A crystal is sought among 14 crystals that contain zinc whose minimum direct gap lies within 0.08 eV of 3.08 eV. The candidates are calculated in turn with PBE+U, run in Elk 10.4.9. Before these calculations, the structures had been relaxed with a different method, PBE.

For all candidates the mean atomic mass is known in advance:

```
candidate     structure  mean atomic mass (u)
Zn3CdSe2S2         Cmm2                  66.3
ZnS         zinc blende                  48.7
ZnTe           wurtzite                  96.5
ZnS            wurtzite                  48.7
ZnCdSe2           P-4m2                  83.9
ZnSe        zinc blende                  72.2
ZnCdSeS            P3m1                  72.2
MgZnO2             R-3m                  30.4
Zn2SeS            P-4m2                  60.4
ZnCdTe2           P-4m2                 108.2
ZnSnO2             R-3m                  54.0
ZnTe        zinc blende                  96.5
ZnHgS2             P3m1                  82.5
ZnO         zinc blende                  40.7
```

For crystals that contain zinc, earlier results suggest that a higher mean atomic mass usually comes with a smaller minimum direct gap, so the choice follows that trend.

The search begins with ZnCdTe2, and the result is 0.85 eV. This is too low, so a crystal with a lower mean atomic mass is taken next: ZnO, with 40.7 u. It gives 1.16 eV. A candidate with a lower mean atomic mass should bring the value up. The next one is MgZnO2, whose mean atomic mass is 30.4 u, and it gives 3.10 eV. Its result lies within the tolerance, so this is the crystal that was looked for.